## GaCuO2 (R3m): finding the pressure for a given mean nearest-neighbour distance

Problem: at which pressure does the mean nearest-neighbour distance of GaCuO2 (R3m) reach 1.893 Å, to within 0.001 Å? This is answered by calculations with WC in SIESTA. The runs are restricted to 0, 1.5, 3 and 6 GPa, and no other settings are available.

At 0 GPa the result is 1.912 Å.

The value so far is too high. Since pressure usually brings the atoms closer together, the next setting to try is 3 GPa, which gives 1.902 Å.

Linearly, the target would lie at about 5.7 GPa. The closest setting available is 6 GPa. It gives 1.894 Å.

That lies within the tolerance, and the search is complete after three runs.

The table below lists every run described above, in the order in which it was carried out.

| pressure (GPa) | mean nearest-neighbour distance (Å) |
|---|---|
| 0 | 1.912 |
| 3 | 1.902 |
| 6 | 1.894 |